# Selecting from crystals of space group Amm2 by their minimum direct gaps

The search concerns 8 crystals of space group Amm2, and the goal is a minimum direct gap of 0.44 eV, within 0.02 eV. With LDA in GPAW 26.7.0, the candidates are calculated one at a time. The structures used here are those obtained from a preceding relaxation with r2SCAN+rVV10.

Already available for all candidates is the mean atomic mass, listed in the following table.

| candidate | mean atomic mass (u) |
|---|---|
| Pb2SeS | 131.4 |
| Al2B4P3N3 | 19.3 |
| SnPbSeS | 109.2 |
| PbSnS2 | 97.5 |
| SnPbSe2 | 121.0 |
| GaB2PN2 | 25.1 |
| Al2B4As3N3 | 30.3 |
| Ge2SeS | 64.1 |

Among crystals of space group Amm2, a higher mean atomic mass has mostly gone together with a smaller minimum direct gap in earlier results, and the search makes use of this. A first calculation, for Ge2SeS, yields a minimum direct gap of 0.70 eV. Above the target as it is, this result calls for a crystal with a higher mean atomic mass. The choice falls on SnPbSe2, with 121.0 u, which gives 0.43 eV. That matches the target of 0.44 eV within the tolerance, so this is the crystal that was looked for.